We are given 9 sheets that contain tungsten and need one with an effective hole mass of 0.92 mₑ, to within 0.03 mₑ. Candidates are calculated one by one using PBE+D3(BJ) in GPAW 26.7.0.

Before starting, we collect the band gap of each candidate from earlier calculations in a table.

| candidate | form | band gap (eV) |
|---|---|---|
| WMoS4 | single layer | 1.780 |
| W2MoSe2S4 | single layer | 1.734 |
| W2Se3S | single layer | 1.665 |
| WMo2Se4S2 | 2 layers | 1.184 |
| WS2 | 4 layers | 1.021 |
| W3MoS8 | 2 layers | 1.257 |
| W3SeS5 | single layer | 1.885 |
| W2SeS3 | single layer | 1.821 |
| WMoSe3S | 2 layers | 1.086 |

Among sheets that contain tungsten, earlier results show that the effective hole mass is mostly smaller where the band gap is larger. This rule guides the search. We begin with W3SeS5 and obtain 0.43 mₑ. As the value falls short of the target, the next candidate should have a smaller band gap. This is WMo2Se4S2, at 1.184 eV, which gives 1.18 mₑ. To bring the value down, W2Se3S is calculated (band gap 1.665 eV, larger): 0.45 mₑ. Drawing a straight line through the last two points suggests a band gap of roughly 1.355 eV. We take W3MoS8, with 1.257 eV, and obtain 0.92 mₑ. With this crystal the search ends after four runs.